A target change in volume per atom among point defects in crystals that contain tungsten

Here's a search through 9 point defects in crystals that contain tungsten for a change in volume per atom of 1.2 % (tolerance 0.2 %). Each change in volume per atom is a rev-vdW-DF2 calculation in CP2K, done one candidate at a time. The table below lists the distance to the site's neighbours of each candidate, as known from earlier calculations.

| candidate | crystal structure | defect | mean distance to neighbours (Å) |
|---|---|---|---|
| WMoSe3S | P3m1 | 25% Bi | 2.89 |
| WB2 | P6_3/mmc | 12.5% C | 1.69 |
| W3MoSi4Ge4 | I4mm | 25% In | 2.81 |
| TiWSe4 | P-6m2 | Nb-doped, cell of 24 atoms | 2.61 |
| TaWS4 | P-6m2 | Sb-doped, cell of 24 atoms | 2.61 |
| TaWSeS3 | P3m1 | Cl-doped, cell of 24 atoms | 2.50 |
| TiWMoS6 | P3m1 | 4.17% As | 2.56 |
| W2Te3Se | Pm | 25% Nb | 2.86 |
| WMoTe3Se | Pm | 8.33% Bi | 2.91 |

Looking at earlier results for point defects in crystals that contain tungsten, those with a larger distance to the site's neighbours tend to have a larger change in volume per atom. I used that to pick candidates. Starting with W3MoSi4Ge4 with 25% In, the calculated change in volume per atom is 5.5 %. That's too high, so next is a crystal with a smaller distance to the site's neighbours: Cl-doped TaWSeS3, at 2.50 Å. It gives −1.5 %. That's too low, so next is a crystal with a larger distance to the site's neighbours: Nb-doped TiWSe4, at 2.61 Å. It gives 1.1 %. It's within the tolerance, so this is the one. Total: three runs.